## LiZnP (half-Heusler): setting the effective hole mass by way of the share of P replaced by As

The question here is at which share of P replaced by As the effective hole mass of LiZnP (half-Heusler) reaches 0.16 mₑ, within 0.01 mₑ, and we answer it with PBE calculations in CP2K. What we have to work with is a fixed set of settings, namely 0, 25, 50, 75 and 100 %.

First we try 25 %. That gives 0.19 mₑ. Too high, but one run alone doesn't show the direction, so we try 75 % next and get 0.13 mₑ. Following a straight line through the last two results lands us near 50 %. Running at the closest setting, 50 %, we get 0.16 mₑ. This lands close enough to 0.16 mₑ, so we are done after three runs.